Which of 9 films that contain lanthanum has an ionisation energy of 7.080 eV, within 0.100 eV? The ionisation energy is calculated with r2SCAN in VASP 6.6.1, one candidate at a time.

The following table collects the band gap of the candidates from earlier calculations.

```
candidate	crystal structure	film	band gap (eV)
LaLuY2O6(010)	Cm	5.5 Å	2.84
LaVO4(110)	I4_1/amd	7.9 Å	3.27
La2SO2(10-11)	P-3m1	6.2 Å	3.52
LaTaO4(010)	P2/c	17.0 Å	4.39
LaAsTe(010)	Pnma	8.3 Å	0.90
LaCO(010)	C2/m	4.0 Å	3.98
CaLaAlO4(100)	I4mm	9.3 Å	3.17
La2BiN(100)	P4/nmm	4.8 Å	0.94
LaNbO4(001)	I4_1/a	8.8 Å	4.41
```

Earlier data on films that contain lanthanum show a tendency that helps here. Those with a larger band gap mostly also have a higher ionisation energy, and the next candidate is chosen accordingly. For LaLuY2O6(010), the first candidate, the calculated ionisation energy is 4.102 eV. The result falls short, and the next choice is LaNbO4(001), whose band gap of 4.41 eV is larger. It yields 7.139 eV. The search ends with this crystal, after two runs.